Which pressure gives ReWTe4 (P-6m2) a lattice parameter a of 3.461 Å? The tolerance is 0.007 Å. Runs with rev-vdW-DF2 in Quantum ESPRESSO 7.5 settle this. Only the settings 0, 1.5, 3 and 6 GPa are available for runs.

The search starts at 0 GPa. The value there is 3.606 Å. The result up to now is too high. The relevant fact is that pressure usually shortens the lattice parameters. This points toward 3 GPa. At 3 GPa the value is 3.533 Å. Drawing a straight line through the last two results gives about 6.0 GPa. The closest setting available is 6 GPa. It yields 3.461 Å. This is close enough to the target. No further runs are needed.

The runs are summarized below. The rows follow the sequence of calculations.

```
pressure (GPa)	a (Å)
0	3.606
3	3.533
6	3.461
```